At which pressure does the lattice parameter b of TiVSi4 (F222) come to 8.06 Å, give or take 0.01 Å? We answer this with PBE runs in GPAW. The available settings are limited to 0, 1.5, 3 and 6 GPa, and the answer must be sought among these.

We started at 6 GPa and got 8.02 Å. With the value too low and knowing that pressure usually shortens the lattice parameters, we step over to 3 GPa. That run gives 8.08 Å. The target of 8.06 Å falls between the results for 3 GPa and 6 GPa, two neighbouring settings, but neither is within the tolerance. The closest is 3 GPa, at 8.08 Å. A straight line between the two results reaches 8.06 Å at about 4.0 GPa.